The task was to find which of 10 films that contain tin has a work function of 4.048 eV, within 0.040 eV. The work function was calculated for one candidate at a time with PBEsol in the unnamed plane-wave code. Earlier calculations had given the following values of mean nearest-neighbour distance for the candidates.

```
candidate          crystal structure                    film  mean nearest-neighbour distance (Å)
CoSn2(101)                    I4/mcm                   8.2 Å                               2.5778
Fe6SiSn(0001)                      –  8 Å, Si at the surface                               2.4621
MgAu2Sn2Pb(11-20)                R3m                   9.2 Å                               2.7704
Na3Sn(100)                    I4/mmm                   7.2 Å                               3.1340
NiAg2Sn(100)                       –  9 Å, Ni at the surface                               2.6899
Al2Sn(0001)                   P6_222                  13.0 Å                               2.8732
Mn3Sn(0001)                 P6_3/mmc                   6.4 Å                               2.5302
SnTeSe(11-20)                   P3m1                   6.2 Å                               2.6900
MgNi2Sn(110)                 Heusler                   6.5 Å                               2.5545
GeSn2N4(010)                  P2_1/m                   5.0 Å                               1.9011
```

Earlier results for films that contain tin showed that those with a larger mean nearest-neighbour distance mostly had a smaller work function. This trend was used to choose the next candidate.

1. The initial candidate, GeSn2N4(010), yielded a work function of 5.734 eV.
2. To bring the value down, a larger mean nearest-neighbour distance was needed. MgNi2Sn(110), at 2.5545 Å, was calculated and returned 4.323 eV.
3. A straight-line estimate through the two latest results pointed to a mean nearest-neighbour distance near 2.6818 Å. Among the candidates left, NiAg2Sn(100) (2.6899 Å) was closest. Its result was 4.598 eV.
4. The result for NiAg2Sn(100) moved away from the target, contrary to the rule of thumb, so the mean nearest-neighbour distance was not all that counted. The search continued. With the result too high, the search moved to a larger mean nearest-neighbour distance: MgAu2Sn2Pb(11-20) (2.7704 Å), which gave 4.144 eV.
5. The last two results, joined by a straight line, indicated a mean nearest-neighbour distance of roughly 2.7874 Å. The next candidate was Al2Sn(0001) (2.8732 Å), giving 4.033 eV.

The requirement was met, and no further crystals were examined.